The aim was to find the pressure that brings the density of VGaS4 (Cmmm) to 3.87 g/cm³, within a tolerance of 0.02 g/cm³, on the basis of PBEsol calculations carried out in VASP. Runs can be carried out only at 0, 2.5, 5, 7.5 and 10 GPa, with no intermediate settings.

Starting at 0 GPa, we obtain 3.76 g/cm³. With the current value too low, the choice of the next setting follows from the fact that pressure raises the density. Accordingly, 2.5 GPa is calculated next and yields 3.87 g/cm³. With this result inside the tolerance, the search stops, having taken two runs in total.